The question here was which of the 16 crystals of two elements reaches a Debye temperature of 428.13 K to within 8.00 K. I used MEAM in LAMMPS and calculated the candidates one after the other.

Since the mean atomic mass was already available for all candidates, I collected it in this table.

| candidate | structure | mean atomic mass (u) |
|---|---|---|
| CoCu | WC type | 61.2 |
| ZrAg | R-3m | 99.5 |
| Fe4Co3 | R3 | 57.2 |
| Co2Cu | I4/mmm | 60.5 |
| FeCo8 | I4/mmm | 58.6 |
| CoNi2 | C2/m | 58.8 |
| NiPd | C2/m | 82.6 |
| NiPd | P4/nmm | 82.6 |
| Co2Ni | CdI2 type | 58.9 |
| NiPd3 | Cu3Au type | 94.5 |
| MnFe3 | Cmmm | 55.6 |
| Cu3Pt2 | R-3m | 116.2 |
| Ti7V | P-6m2 | 48.3 |
| MgAl7 | P-6m2 | 26.6 |
| Mn3Fe5 | Im-3m | 55.5 |
| Co2Ni3 | Immm | 58.8 |

I chose the next candidate based on earlier results for crystals of two elements, where a higher mean atomic mass usually comes with a lower Debye temperature.

The first candidate I calculated was NiPd (P4/nmm), and its Debye temperature came out as 354.47 K. To bring the result up, I went to Co2Cu, which has a lower mean atomic mass (60.5 u). Its result was 431.62 K. I took this crystal as the answer, having made two runs.